The aim is to find the biaxial strain in the (001) plane at which the mean nearest-neighbour distance of AlCuTe2 (I-42d) comes to 2.5889 Å, within 0.0020 Å, using PET-OMAD-S calculations in UPET 0.3.1. Calculations can be carried out only at the following settings: -3, -1.5, 0, +1.5 and +3 %.

The search starts at 0 %, which gives 2.5779 Å. Because stretching a crystal usually moves its atoms apart, a value that is too low indicates which side to search next. The choice is +3 %, giving 2.6012 Å. The last two runs, joined by a straight line, put the target near +1.4 %. +1.5 % is the closest available setting and gives 2.5890 Å. This meets the target of 2.5889 Å within the tolerance, and no further runs are needed after three runs.

Listed in the following table are all runs, in the order they were made.

| strain (%) | mean nearest-neighbour distance (Å) |
|---|---|
| 0 | 2.5779 |
| 3 | 2.6012 |
| 1.5 | 2.5890 |